At which isotropic strain does the volume per atom of SnS2 (P6_3mc) reach 20.9 Å³, within 0.5 Å³? I ran PBE+D3(BJ) calculations in the unnamed plane-wave code to find out. The runs are limited to the following settings: -5.18, -4.62, -0.99 and 0 %.

Run 1 at -0.99 % comes out at 22.0 Å³. A stretched lattice has more volume per atom. Given that the value is too high, -5.18 % is the sensible next setting, and it gives 19.3 Å³. Target is somewhere between -5.18 % and -0.99 %. Next run at -4.62 %: 19.6 Å³. No setting hits the target. -4.62 % and -0.99 % are neighbours and their results bracket 20.9 Å³, yet both fall outside the tolerance. Best of the two is -0.99 % at 22.0 Å³. Interpolating linearly, the target would be reached near -2.65 %.

All runs described above are collected in the table below, in run order.

| strain (%) | volume per atom (Å³) |
|---|---|
| -0.99 | 22.0 |
| -5.18 | 19.3 |
| -4.62 | 19.6 |